The search varies the pressure until the mean nearest-neighbour distance of In7Cu2Ag2Au (P2) matches 2.730 Å within 0.003 Å, using PET-OMAD-S in UPET 0.3.1. Only the settings 0, 2, 4 and 6 GPa are available for this search.

At 0 GPa, the first calculation gives 2.776 Å.

The value so far is too high. Since pressure usually brings the atoms closer together, the search moves to 2 GPa, which gives 2.752 Å.

The last two runs, joined by a straight line, point to about 3.8 GPa. The search takes 4 GPa, the nearest available, and obtains 2.732 Å.

With this result inside the tolerance, the search concludes after three runs.

For reference, the table lists each run in the order in which it was performed.

| pressure (GPa) | mean nearest-neighbour distance (Å) |
|---|---|
| 0 | 2.776 |
| 2 | 2.752 |
| 4 | 2.732 |